## Selection of a crystal with a specified Debye temperature from crystals that contain yttrium

It was to be determined which of 9 crystals that contain yttrium has a Debye temperature of 231.13 K within 10.00 K. Candidates were calculated one after the other using VASP 6.6.1 at the PBEsol level. For all candidates, the mean atomic mass was known beforehand. The values are given below.

```
candidate    structure  mean atomic mass (u)
YScN2         I4_1/amd                 40.47
LuYScAlO6           R3                 43.18
YGa3        Cu3Au type                 74.52
YAgTeS            Pmm2                 89.11
YGe               Cmcm                 80.77
Y4Hf3TiO14        R-3m                 52.86
YPt3B             R-3m                136.99
Na2LiY3S6         C2/m                 42.67
Y2InN3            Immm                 55.78
```

Since, for crystals that contain yttrium, a higher mean atomic mass has mostly been accompanied by a lower Debye temperature in earlier results, candidates are chosen with this in view.

A first calculation for Y4Hf3TiO14 gave 542.61 K.

A result above the target was obtained, so YPt3B was selected, having a higher mean atomic mass of 136.99 u. The calculation gave 234.32 K.

The target of 231.13 K is thus met within the tolerance, and the search is concluded after two runs.